Calculations with GPAW 26.7.0, using HSE06@PBE, are employed to determine the shear strain between [010] and [001] at which the band gap of Ge2Sn2Te3Se (Cm) equals 0.611 eV to within 0.010 eV. Structural relaxation had been carried out in advance with r2SCAN. Calculations are, however, available only at 0, +1.5, +3 and +4.5 %, so the answer must be drawn from these settings alone.

We begin at 0 %, which gives 0.670 eV. +1.5 % is taken next, because the first run, made at the outermost setting, returned a value that was too high and so left only one direction open. The value at +1.5 % is 0.642 eV. Taking the last two results to lie on a straight line gives an estimate of about +3.2 %, and the run is made at the nearest available setting, +3 %. It gives 0.589 eV. Between the neighbouring settings +1.5 % and +3 % the result passes through the target of 0.611 eV, but neither setting brings it within the tolerance. The nearest result is that of +3 %, namely 0.589 eV. Interpolating linearly, the target would be reached at approximately +2.4 %.